We look for the share of Au replaced by Ag that gives CsAuO (I4/mmm) a band gap of 1.55 eV, to within 0.01 eV. Each run is an r2SCAN+rVV10 calculation in the unnamed plane-wave code. For this search, the available settings are 0, 25, 50, 75 and 100 %. Values in between cannot be calculated.

First try: 75 %. This gives 1.72 eV. That is too high. One run does not show which way to go. So a second run follows at 25 %. It gives 1.60 eV. Draw a straight line through the last two results. It hits the target at about 4 %. We run the nearest setting, 0 %, and get 1.55 eV. The result matches 1.55 eV within the tolerance. We stop here.